The aim is to find, among 12 crystals that contain molybdenum, one with a density of states near the Fermi level of 0.99 states/eV per atom, within 0.03 states/eV per atom. Candidates are calculated one after another with TPSS in Quantum ESPRESSO. The structures were relaxed with a different method, PBEsol, before these calculations.

The candidates and their known mean atomic masses are as follows.

```
candidate    structure  mean atomic mass (u)
NbMo3             Cmmm                    95
TiMoC             P3m1                    52
MoP        zinc blende                    63
TiCoRuMo          Pmmm                    76
MoP            WC type                    63
Mo2S3O3           C2/m                    42
ZrHfMoSi6           P2                    59
TaCoRuMo          Pmmm                   109
ReMoO6            P4mm                    47
MoP          NiAs type                    63
ZrTiMoSi6           P2                    45
MoP           P6_3/mmc                    63
```

For crystals that contain molybdenum, earlier results show that the density of states near the Fermi level is mostly higher where the mean atomic mass is higher. This helps in choosing which candidate to try.

1. The search starts with ZrTiMoSi6, which gives 0.26 states/eV per atom.
2. The result is below the target. A crystal with a higher mean atomic mass is next, NbMo3 at 95 u, and it gives 0.49 states/eV per atom.
3. Too low. The search moves to a higher mean atomic mass and takes TaCoRuMo (109 u). Its result is 1.01 states/eV per atom.

This crystal meets the target, which ends the search after three runs.